### Search over pressure for a wanted lattice parameter b of In4SiO8 (C2/m)

The pressure at which the lattice parameter b of In4SiO8 (C2/m) reaches 3.170 Å, within 0.003 Å, was determined by calculations with MACE-MPA-0 in MACE. No runs can be made at settings other than 0, 1.5, 3 and 4.5 GPa.

At 0 GPa, the first run gave 3.228 Å.

So far the value is too high. The next setting, 1.5 GPa, was picked on the side indicated by the fact that pressure usually shortens the lattice parameters, and it gave 3.213 Å.

A straight line through the last two results gives about 5.8 GPa for the target. The nearest available setting is 4.5 GPa, which gave 3.171 Å.

The target of 3.170 Å is met within the tolerance, so no further runs were needed.